## On the pressure required for a target density in CsBr (rock salt)

At which pressure the density of CsBr (rock salt) reaches 4.25 g/cm³, within 0.03 g/cm³, is determined below by a series of PBEsol calculations in VASP. The available runs are restricted to the settings 0, 1, 2 and 3 GPa.

Starting at 1 GPa, the calculation returns 4.05 g/cm³. It is known that pressure raises the density. With the present value too low, the appropriate next setting is 3 GPa, and it gives 4.43 g/cm³.

Drawing a straight line through the two most recent results gives about 2.1 GPa for the target. The run at 2 GPa, the nearest available setting, gives 4.25 g/cm³. The value is within the tolerance of the target, so the search stops here, after three runs in total.